Using SevenNet-0 calculations in SevenNet 0.13.0, one crystal at a time, we look among 12 crystals that contain sulfur for a formation energy of −0.54 eV/atom, within 0.03 eV/atom.

The table below gives the mean atomic mass of each candidate, which is known in advance.

```
candidate   structure  mean atomic mass (u)
CsLiSO           P3m1                 46.98
Sr2CrHgS4      P4/mmm                 69.51
Na2Cu4S3         C2/m                 44.04
MgZnCd2S4        Pmmm                 55.34
GePb3S4        P4/mmm                102.81
CuPbSO           Pmmm                 79.70
NbSbS4           Cmmm                 57.15
Sc2GaInS6          R3                 46.68
CdHg3Te2S2       Cmm2                129.19
Zn2HgSeS2        P3m1                 79.07
MgSO4            Cmcm                 20.06
CdHgS2            R3m                 94.28
```

The search is guided by a trend seen in earlier results for crystals that contain sulfur. In these, the ones with a higher mean atomic mass mostly have a higher formation energy as well. For CdHgS2, our first candidate, the result is −0.38 eV/atom. Since the result is too high, we choose CuPbSO, whose mean atomic mass of 79.70 u is lower. The calculation gives −0.32 eV/atom. This time the rule of thumb fails: CuPbSO lies further from the target than before, so the mean atomic mass cannot be all that counts. The search continues. We are above the target and therefore move to a lower mean atomic mass. For Sr2CrHgS4, at 69.51 u, we find −1.17 eV/atom. Joining the last two results by a straight line, we expect the target near a mean atomic mass of 77.06 u. The closest remaining candidate is Zn2HgSeS2, at 79.07 u, which yields −0.54 eV/atom. We have therefore found the crystal we were looking for, after four runs in total.